Among 13 films that contain lead, one with a work function of 3.763 eV (tolerance 0.040 eV) is sought. Each candidate is calculated in turn with PBE in VASP 6.6.1. From earlier calculations, the candidates have the following mean nearest-neighbour distances.

```
candidate,crystal structure,film,mean nearest-neighbour distance (Å)
SiPbC2(11-20),P6_3mc,8.5 Å,1.9514
Na2MgPb(10-10),P6_3/mmc,17.8 Å,3.1187
GeSn2Pb(11-20),P3m1,6.9 Å,2.9102
GaIr2Pb(11-20),P-6m2,3.9 Å,2.5342
MgPb(100),Pmma,16.0 Å,3.2363
Hf5Sn6Pb4(0001),–,"13 Å, Pb at the surface",2.9699
SiPb(10-10),wurtzite,15.3 Å,2.6991
Pt2Ge3Pb(010),–,"12 Å, Pb at the surface",2.5583
HgPtPb4(100),I422,7.6 Å,2.8913
CdPbBi2(001),–,"13 Å, Cd at the surface",3.1212
InPb(11-20),R-3m,14.0 Å,3.3197
Cu3Au3Pb2Sb4(10-10),–,"11 Å, Pb at the surface",2.6993
Si2Pb(11-20),P3m1,6.3 Å,2.5282
```

Earlier results for films that contain lead show that those with a larger mean nearest-neighbour distance mostly have a smaller work function. This guides the choice.

The first run, for Cu3Au3Pb2Sb4(10-10), gives 3.827 eV. Too high. Next is HgPtPb4(100), whose mean nearest-neighbour distance is larger (2.8913 Å). Result: 3.800 eV. The result meets 3.763 eV within the tolerance, and this crystal is the one looked for.